**Search over pressure for a target elastic constant C12 in LiGaTe2 (I-42d)**

The target is an elastic constant C12 of 22.53 GPa for LiGaTe2 (I-42d), with a tolerance of 0.40 GPa. We vary the pressure and compute each setting with PBEsol in VASP. The setup permits runs at 0, 0.5, 1 and 2 GPa. No intermediate or further settings enter the calculation.

We begin with a run at 0 GPa. It gives 20.12 GPa. The value from the first run is too low. That run used an extreme setting, so the search moves to the one side left open and tries 1 GPa. The result is 24.60 GPa.

Drawing a straight line through the last two results, we expect the target at about 0.54 GPa. The run at 0.5 GPa, the nearest setting, yields 22.26 GPa. With this result inside the tolerance around the target of 22.53 GPa, the search concludes after three runs.